I looked for the share of Cu replaced by Pt at which CuPd (CsCl type) has a lattice parameter a of 2.973 Å, allowing 0.001 Å either way, using PBEsol in the unnamed code. Please keep in mind that the runs are restricted to 0, 3.12, 6.25 and 12.5 %.

I began at 3.12 %, which gave 2.967 Å. Since the value was too low and the direction was not yet known, I made a second run at 6.25 %, obtaining 2.973 Å. With this result the target is met within the tolerance, after two runs.